At what share of Pt replaced by Pd does the bulk modulus of Pt (fcc) reach 200.3 GPa, within 5.0 GPa? We answer this with MACE-MPA-0 calculations in MACE. Runs are limited to 0, 25, 50, 75 and 100 %, and no intermediate settings are available.

The initial calculation at 0 % yields 250.2 GPa.

A value that is too high at the outermost setting leaves only one direction for the search. The next run therefore used 50 %, and the value obtained was 203.6 GPa.

The target value is thus reached within the tolerance, and the search ends at this point.